At which strain along [001] under uniaxial stress does the transverse strain of Al3InP4 (P-43m) reach 0.36 %, within 0.04 %? To answer this I ran calculations with GFN1-xTB in tblite 0.8.0. Runs are possible only at the following settings: -1, -0.5, +0.5 and +1 %.

A first run at −0.5 % gave a value of 0.18 %. It is known that a crystal that is stretched in one direction usually shrinks across it. As the value was too low, the next run used −1 %, and the result was 0.37 %. As this is within the tolerance, no further runs were needed. The search took two runs in total.